## Effect of strain along [001] under uniaxial stress on the volume per atom of ZrHfCo4Si4 (C2/m)

The question is which strain along [001] under uniaxial stress brings the volume per atom of ZrHfCo4Si4 (C2/m) to 13.50 Å³, within 0.01 Å³. It is answered with PET-OMat-S in UPET. Values are available at -0.75, 0, +0.75 and +1.5 %. Other settings have no entries.

We start at +1.5 %. This gives 13.54 Å³.

So far the result is too high. We know that stretching a crystal usually gives it more volume. This points to 0 %, which gives 13.46 Å³.

The last two runs give a linear estimate of about +0.75 %. The next run is at +0.75 %, the nearest available setting. It gives 13.50 Å³.

That is within the tolerance. In total the search took three runs.

Below is the full list of runs, in the order they were made.

| strain (%) | volume per atom (Å³) |
|---|---|
| 1.5 | 13.54 |
| 0 | 13.46 |
| 0.75 | 13.50 |